One candidate at a time, G0W0@PBE calculations in VASP give the band gap of 10 crystals of space group Pm that contain nitrogen until one reaches 1.2 eV, within 0.1 eV. All crystals were relaxed with r2SCAN first.

Already at hand is the mean atomic mass of every candidate:

```
candidate,mean atomic mass (u)
ZnAl2SnN4,36.76
ScAlGa2N4,33.43
YAl2GaN4,33.58
AlGaIn2N4,47.80
Sc2ZnSnN4,41.25
ZnGa2SnN4,47.45
ScAl2GaN4,28.08
YScAlGaN4,35.82
YGaIn2N4,55.54
Al2GaInN4,36.82
```

Among crystals of space group Pm that contain nitrogen, those with a higher mean atomic mass mostly have a smaller band gap, according to earlier results. The choice follows that.

The first candidate is ScAlGa2N4. Its band gap comes out as 3.9 eV. The last result is above the target, so the search moves to a higher mean atomic mass. YGaIn2N4, with 55.54 u, gives 1.2 eV. That matches 1.2 eV within the tolerance, so this is the crystal.